The task is to find, among 14 crystals of three elements, a crystal with a band gap of 1.15 eV, within 0.10 eV. The band gap is computed for one candidate after another, using LDA in PySCF. All crystal structures had been optimized with PBEsol before the calculations.

We already have the mean atomic mass for each crystal. It is shown in the table.

| candidate | mean atomic mass (u) |
|---|---|
| Ca2TeS (P4/mmm) | 60 |
| SrHfO3 (R-3c) | 63 |
| AlBN2 (P-4m2) | 16 |
| Ga4AsP3 (P-43m) | 56 |
| YNiBi (half-Heusler) | 119 |
| CsSnCl3 (cubic perovskite) | 72 |
| SrZrO3 (R3c) | 45 |
| ZrSiC2 (R3m) | 36 |
| MoSiGe (I4mm) | 66 |
| ScTaO4 (P-4m2) | 48 |
| TaNbMo2 (Heusler) | 116 |
| TiNiSn (half-Heusler) | 75 |
| ZrGeO4 (Cmmm) | 38 |
| LaScO3 (P3m1) | 46 |

Earlier results give us a guide for crystals of three elements. In them, the mean atomic mass and the band gap mostly move in opposite directions. So a higher mean atomic mass points to a smaller band gap. We start with AlBN2. The calculation gives 2.99 eV. The last result lies above the target. We pick ScTaO4, since its mean atomic mass of 48 u is higher. Its result is 2.84 eV. This is too high. So we choose a crystal with a higher mean atomic mass: CsSnCl3, with 72 u. It gives 0.47 eV. From the last two points, a straight line predicts a mean atomic mass of roughly 65 u. The nearest remaining crystal is MoSiGe, with 66 u. It yields 0.00 eV. This is unexpected. The result for MoSiGe is further from the target, although its mean atomic mass pointed the other way. Other factors besides the mean atomic mass must matter. We carry on. We are below the target. We therefore move to a lower mean atomic mass. The candidate Ga4AsP3 has 56 u and gives 1.15 eV. This is within the tolerance. So this crystal is the one we were looking for.